Finding a crystal with the right volume per atom among crystals of space group Cm

The task is to pick, from 12 crystals of space group Cm, the one whose volume per atom is 15.68 Å³ within 0.70 Å³. We work through the candidates one by one, using PET-MAD-S 1.6 in UPET.

Before starting, it helps to list what we already know: the mean atomic mass of every candidate.

| candidate | mean atomic mass (u) |
|---|---|
| Ir2WMoO10 | 58.87 |
| In8SbAsP6 | 81.32 |
| AlGa2B3N6 | 23.57 |
| Ta2Nb4AsP5 | 80.28 |
| Si3Ge4Sn2C | 62.42 |
| AlGa4InAs2P4 | 57.87 |
| HfSiCN | 58.15 |
| Hf4TeSe2S5 | 96.65 |
| ZnCdSn3Se5 | 92.88 |
| Al2In3SbAs4 | 81.99 |
| MgZn2Te3 | 89.64 |
| InB3As2P2 | 44.88 |

When we look at earlier results for crystals of space group Cm, a higher mean atomic mass tends to go with a larger volume per atom. That gives us a sensible way to choose.

Starting with Si3Ge4Sn2C, we get a volume per atom of 21.12 Å³. Too high. The next candidate should have a lower mean atomic mass, so we take InB3As2P2, at 44.88 u, and get 15.52 Å³. This is within the tolerance of the target, so this crystal is the one we were looking for.